The aim was to find the pressure at which In4SbAsP2 (P-4m2) attained a maximum zone-centre phonon frequency without LO shift of 346 cm⁻¹ within 2 cm⁻¹. Calculations were performed with PBEsol in GPAW. Only the settings 0, 2, 4, 6 and 8 GPa were available for the calculations.

A first calculation was performed at 0 GPa and yielded 305 cm⁻¹. With the first result too low at an end of the available range, all remaining candidates lay on a single side. 4 GPa was tried next and gave 327 cm⁻¹.

Drawing a straight line through the last two points gave an estimate of about 7.5 GPa. The nearest available setting was 8 GPa, which gave 345 cm⁻¹. This met the target of 346 cm⁻¹ within the tolerance, completing the search after three runs.